### Finding the biaxial strain in the (001) plane that gives Si9Ge5 (C2) a desired volume per atom

We want to find the biaxial strain in the (001) plane at which Si9Ge5 (C2) has a volume per atom of 21.124 Å³, to within 0.030 Å³, using MACE-MPA-0 calculations in MACE. Calculations are available only at the following settings: -0.8, 0, +0.8 and +1.6 %.

The search opens with a run at 0 %, which gives 21.344 Å³.

The value so far is too high. Since stretching a crystal usually gives it more volume, the next setting to try is −0.8 %, which gives 21.136 Å³.

Since this agrees with 21.124 Å³ within the tolerance, the search is complete after two runs.